Target: a formation energy of -2.1295 eV/atom, within 0.0900 eV/atom. The candidates are 13 crystals that contain bismuth. We run r2SCAN calculations in the unnamed code, one crystal after another. The table below shows the volume per atom for each candidate. These values come from earlier calculations.

```
candidate           volume per atom (Å³)
YBiSbBrO4 (I4/mmm)                 16.81
InAu6Bi5 (R32)                     25.17
Nb6BiSb (Pm-3)                     18.80
Pt2Bi3 (P6_3/mmc)                  24.98
Ge2BiSbTe5 (Cm)                    32.93
ThBi3 (Cu3Au type)                 30.40
BiTeF (P6_3mc)                     27.95
RbMgBi (P4/nmm)                    36.00
NbBiO4 (Pnna)                      13.99
LaBiTeO2 (I4mm)                    21.33
MgZn3Bi2S (P4/mmm)                 25.69
InSnBi (I4mm)                      28.56
InBi2BrO4 (P4/mmm)                 16.90
```

Earlier results for crystals that contain bismuth show a trend. Those with a larger volume per atom mostly have a higher formation energy. We use this to guide the choice.

Candidate 1 is InBi2BrO4. It gives -1.4740 eV/atom.

Since the value is too high, we look for a smaller volume per atom. NbBiO4 has 13.99 Å³. It gives -2.3043 eV/atom.

A straight line through the last two points hits the target near a volume per atom of 14.60 Å³. The best remaining match is YBiSbBrO4, at 16.81 Å³. Its result is -2.2033 eV/atom.

The result is close enough to the target. So this crystal is the one we wanted.